The aim was to find the share of As replaced by Sb at which the volume per atom of Al2GaAs2P (Cm) reached 23.9 Å³, within 0.2 Å³. This was done with r2SCAN calculations in the unnamed code. Only the settings 0, 25, 50, 75 and 100 % were available for the runs.

The search began at 100 %, which gave 26.0 Å³. At the outermost setting the value was too high. This left the settings on one side only, and of these 50 % was taken next. It gave 23.9 Å³. Since this fell within the tolerance, the search stopped after two runs.